Which of 10 crystals of space group P3m1 has a maximum zone-centre phonon frequency without LO shift of 246.4 cm⁻¹, within 20.0 cm⁻¹? We calculate the maximum zone-centre phonon frequency without LO shift one candidate at a time with PBE+D3(BJ) in CP2K. Each candidate's mean nearest-neighbour distance, taken from earlier calculations, is listed in the table.

| candidate | mean nearest-neighbour distance (Å) |
|---|---|
| GaInAs2 | 2.5194 |
| Al2GaAsN2 | 2.0200 |
| Al3As2P | 2.4069 |
| Cd2TeSe | 2.7020 |
| AlInSbP | 2.4932 |
| AlGaInAs3 | 2.4891 |
| Ge2SeS3 | 2.4517 |
| Al2SbAs | 2.5192 |
| GaAlN2 | 1.9095 |
| Al2InAs3 | 2.4847 |

The choice is guided by earlier results for crystals of space group P3m1: those with a larger mean nearest-neighbour distance mostly have a lower maximum zone-centre phonon frequency without LO shift.

First, AlInSbP is calculated: 408.9 cm⁻¹. The value is too high. GaInAs2, with a larger mean nearest-neighbour distance (2.5194 Å), gives 243.5 cm⁻¹. This is the crystal sought, found after two runs.